Search over biaxial strain in the (100) plane for a target in-plane stress of Si2GeO6 (C222)

Which biaxial strain in the (100) plane gives Si2GeO6 (C222) an in-plane stress of -3.29 GPa, within 0.30 GPa? Runs with PBEsol in Quantum ESPRESSO settle it. Runs can be done only at -2, -1, +1 and +2 %.

At +1 %, the first result is 1.65 GPa. The current result is too high. Because more stretching needs more tensile stress, the step goes to -1 %. It gives -1.65 GPa. The linear estimate from the last two runs is about -2.0 %, so the next run is at -2 %, the closest available setting: -3.28 GPa. The result is close enough to -3.29 GPa, and the search ends here.